Candidates from a set of 11 crystals of space group P6_3mc are calculated in turn, with WC in GPAW, until one has a lattice parameter a within 0.04 Å of 4.61 Å.

Listed below is the mean atomic mass, already available, for each candidate.

| candidate | mean atomic mass (u) |
|---|---|
| ZnHgS2 | 82.5 |
| KSnAs | 77.6 |
| SiC | 20.0 |
| LiBeSb | 45.9 |
| CdHgS2 | 94.3 |
| MgHgS2 | 72.3 |
| KSnSb | 93.2 |
| KHgSb | 120.5 |
| BeHgS2 | 68.4 |
| ZnS | 48.7 |
| CdZnS2 | 60.5 |

Among crystals of space group P6_3mc, a higher mean atomic mass has mostly gone with a larger lattice parameter a in earlier results. The choice of candidates follows this. Starting with MgHgS2, the result is 4.10 Å. The result falls short of the target. The next candidate should have a higher mean atomic mass, and KHgSb, at 120.5 u, is chosen. It yields 4.82 Å. The last two results, taken on a straight line, point to a mean atomic mass near 106.4 u. The next candidate is therefore CdHgS2, at 94.3 u, which gives 4.15 Å. The search ends without a match. From the results so far and the rule guiding the search, the wanted crystal should have a mean atomic mass between 94.3 u and 120.5 u. None of the untried candidates falls in that interval. The closest result was that of KHgSb, at 4.82 Å.